## Searching crystals that contain yttrium for a target density of states near the Fermi level

Among 14 crystals that contain yttrium, one with a density of states near the Fermi level of 1.3 states/eV per atom (tolerance 0.2 states/eV per atom) is wanted. Candidates are calculated singly with LDA in VASP 6.6.1. Earlier calculations give the following values of volume per atom for the candidates.

```
candidate,structure,volume per atom (Å³)
Y2ScNb,Pmm2,23.7
KYAl8,C2/m,20.4
YScB2N4,P2/m,9.6
YInPt,P-62m,20.6
YSe,rock salt,22.5
DyY,WC type,28.8
YGe2,P6/mmm,20.4
Li2Y,cubic Laves,21.8
Y5P2N3,R-3m,16.7
LuY,WC type,28.2
YPt2,cubic Laves,17.9
YNi2,cubic Laves,14.2
DyY,R-3m,28.5
RbYAl8,C2/m,20.8
```

Previous results for crystals that contain yttrium show volume per atom and density of states near the Fermi level rising together in most cases, with a larger volume per atom usually paired with a higher density of states near the Fermi level. This guides the selection. First, YPt2 is calculated, giving a density of states near the Fermi level of 0.6 states/eV per atom. Since the value is too low, we choose KYAl8, whose volume per atom is larger at 20.4 Å³. The result is 0.3 states/eV per atom. KYAl8 goes against the rule of thumb: its result is further from the target, so other factors besides the volume per atom matter. Since the value is too low, we choose Y2ScNb, whose volume per atom is larger at 23.7 Å³. The result is 1.2 states/eV per atom. This is the crystal the search was looking for.